Calculations with HSE06@PBE in GPAW 26.7.0 were run to find the biaxial strain in the (0001) plane that brought the band gap of CdSnO3 (R-3) to 2.681 eV within 0.007 eV. Before these calculations, all structures were relaxed with PBEsol. Runs were possible only at -1.5, -1, -0.5 and 0 %.

The first run, at -0.5 %, gave 2.734 eV. The result exceeded the target, and a single run did not show which way to go. A second run at -1.5 % gave 2.825 eV. A linear estimate from the last two results put the target at about +0.08 %. The run was made at 0 %, the closest setting, and gave 2.680 eV. That value lay within the tolerance, and the search was closed.